### The formation energy of crystals of space group Amm2 and a search for a target value

Our candidates are 12 crystals of space group Amm2. The goal is a formation energy of -3.534 eV/atom, within 0.060 eV/atom. Each calculation uses r2SCAN in VASP and covers one crystal. The table below lists the mean nearest-neighbour distance for every candidate, taken from earlier calculations.

```
candidate,mean nearest-neighbour distance (Å)
Mg6PdSb,2.858
FeNiCu5Pt,2.517
Lu3In2Pt3Sn,2.834
YScAlN3,2.126
TaNbWP3,2.491
ZrTi2WSi8,2.509
TiTaNbN3,2.195
Hf2Ni8As3P,2.341
VMoB2,2.047
Ba3ZrTi2O9,2.107
Ga4As3P,2.409
Cd2Hg2TeSeS2,2.619
```

Earlier results give us a rule of thumb for crystals of space group Amm2. When the mean nearest-neighbour distance is larger, the formation energy is mostly higher too. This guides which candidate we try.

We begin with FeNiCu5Pt and get -0.014 eV/atom.

That is too high. So next we pick a crystal with a smaller mean nearest-neighbour distance: Ba3ZrTi2O9, at 2.107 Å. It gives -3.515 eV/atom.

This is the crystal we were looking for.